## Finding a crystal with a wanted maximum zone-centre phonon frequency without LO shift among crystals with the half-Heusler structure

Goal of this workflow: among 8 crystals with the half-Heusler structure, find one whose maximum zone-centre phonon frequency without LO shift is within 5 cm⁻¹ of 325 cm⁻¹. The candidates are calculated one at a time in VASP 6.6.1 at the r2SCAN level. For reference, the candidates and their mean nearest-neighbour distances from earlier calculations are:

```
candidate	mean nearest-neighbour distance (Å)
HfPdSn	2.736
HfCoBi	2.660
YInPd	2.879
ZrPdSn	2.755
CoMoSi	2.389
TiPdSn	2.674
RuMoSi	2.504
VFeBi	2.552
```

Earlier results for crystals with the half-Heusler structure show that those with a larger mean nearest-neighbour distance mostly have a lower maximum zone-centre phonon frequency without LO shift. This guides which candidate to try next. The first candidate is HfPdSn, and its maximum zone-centre phonon frequency without LO shift comes out at 191 cm⁻¹. Too low, so we pick a candidate with a smaller mean nearest-neighbour distance. CoMoSi has 2.389 Å and gives 323 cm⁻¹. CoMoSi comes out at 323 cm⁻¹, close enough to 325 cm⁻¹. That completes the search in two runs.